The task is to find the share of Gd replaced by La at which GdPtBi (half-Heusler) has a net spin moment per atom of 1.169 μB, within 0.090 μB. Calculations with PBE, run in the unnamed plane-wave code, provide the answer. The available runs cover 0, 25, 50 and 75 % and nothing in between.

At 75 %, the first calculation yields 0.584 μB. The search began at one boundary of the settings, where the value proved too low. Moving to the only side left, it tries 50 % and finds 1.166 μB. The value meets the target of 1.169 μB within the tolerance. The search is complete after two runs.